We are looking for a crystal with a maximum zone-centre phonon frequency without LO shift of 791 cm⁻¹, within 20 cm⁻¹, among 11 crystals of 5 elements. The maximum zone-centre phonon frequency without LO shift of each candidate is calculated with PET-OMat-S in UPET, one by one.

Earlier calculations already give the mean nearest-neighbour distance of each candidate, as listed below.

<table>
<tr><th>candidate</th><th>structure</th><th>mean nearest-neighbour distance (Å)</th></tr>
<tr><td>CdAgAuSiSe4</td><td>I-4</td><td>2.4579</td></tr>
<tr><td>SrZrTiPbO6</td><td>F-43m</td><td>2.1669</td></tr>
<tr><td>Al2GaTlBAs5</td><td>R3m</td><td>2.3997</td></tr>
<tr><td>KHgCO3F</td><td>P-6m2</td><td>1.8138</td></tr>
<tr><td>NaLaTaFeO6</td><td>F-43m</td><td>2.1113</td></tr>
<tr><td>FeGe3Te2SeS</td><td>Pm</td><td>2.6142</td></tr>
<tr><td>Ge3PbTe2SeS</td><td>Pm</td><td>2.7147</td></tr>
<tr><td>SrCaHfRuO6</td><td>F-43m</td><td>2.1559</td></tr>
<tr><td>GaB3Sb2AsP</td><td>Pm</td><td>2.1528</td></tr>
<tr><td>HfTiNbVN4</td><td>P2/m</td><td>2.1772</td></tr>
<tr><td>K2In2IBr2Cl</td><td>P4mm</td><td>3.2666</td></tr>
</table>

Past results for crystals of 5 elements point the way, since a larger mean nearest-neighbour distance in these crystals has mostly come with a lower maximum zone-centre phonon frequency without LO shift.

We start with KHgCO3F, which comes out at 1361 cm⁻¹.

The value lies above the target. A crystal with a larger mean nearest-neighbour distance should help, so CdAgAuSiSe4 (2.4579 Å) is next, giving 375 cm⁻¹.

On a straight line through the last two results, the target falls at a mean nearest-neighbour distance of about 2.1861 Å. So we try HfTiNbVN4, the closest one left at 2.1772 Å, and get 628 cm⁻¹.

A linear estimate from the last two results points to a mean nearest-neighbour distance near 1.9964 Å. Of those still untested, NaLaTaFeO6 is closest at 2.1113 Å, and it comes out at 839 cm⁻¹.

The result is above the target, so we turn to a crystal with a larger mean nearest-neighbour distance, namely SrZrTiPbO6 (2.1669 Å), which gives 805 cm⁻¹.

With this result, the search is over: this is the crystal we wanted, found after five runs.